**Search over biaxial strain in the (0001) plane for a given mean nearest-neighbour distance of Al3Ga2Sb4P (R3m)**

For Al3Ga2Sb4P (R3m), the mean nearest-neighbour distance depends on the biaxial strain in the (0001) plane. Runs with PBEsol in VASP find the biaxial strain in the (0001) plane that gives 2.5639 Å, within 0.0020 Å. Runs are possible only at -1, 0, +1 and +2 %.

First run at +1 %. Result: 2.5772 Å. The value is too high. We know that stretching a crystal usually moves its atoms apart. So we move to 0 %. The result is 2.5652 Å. This is close enough. The search stops.